Task: find the biaxial strain in the (001) plane that gives InB3N4 (P-43m) a Debye temperature of 868.6 K, within 1.0 K. The answer comes from PBEsol calculations done in Quantum ESPRESSO. Runs can only be done at -0.75, 0, +0.75 and +1.5 %.

A first run at 0 % gives 883.8 K.

The result is too high, but a single run does not show the direction. The next run, at +1.5 %, gives 867.9 K.

This result is close enough to the target, so no further run is needed.